Finding a chosen formation energy among crystals that contain titanium

Which of these 9 crystals that contain titanium has a formation energy of -0.23 eV/atom, within 0.04 eV/atom? The formation energy is calculated with PET-MAD-S 1.6 in UPET 0.3.1, one candidate at a time. Here are the candidates together with their volume per atom, as found in earlier calculations.

| candidate | structure | volume per atom (Å³) |
|---|---|---|
| TiTaSi2 | Cmmm | 15.2 |
| ZrTi3Si4 | P2_1/m | 15.6 |
| ZrTi | P-3m1 | 20.6 |
| TiSi | I-4m2 | 15.8 |
| Ti3AlSi | Pm-3m | 19.3 |
| Ti7Nb2 | P-6m2 | 17.5 |
| Hf4TiC5 | C2/m | 12.1 |
| ZrTi3Si4 | Pm | 15.6 |
| ZrTi2TaSi4 | Pmmm | 15.7 |

For crystals that contain titanium, earlier results point to a simple pattern: the volume per atom and the formation energy tend to rise together. A larger volume per atom mostly means a higher formation energy, and the choice follows from that. First up is ZrTi3Si4 (Pm), with a result of -0.83 eV/atom. That is too low, so the next candidate has a larger volume per atom: Ti7Nb2, with 17.5 Å³. It gives 0.04 eV/atom. That is too high, so the next candidate has a smaller volume per atom: TiSi, with 15.8 Å³. It gives -0.20 eV/atom. So this is the crystal in question, and the search stops after three runs.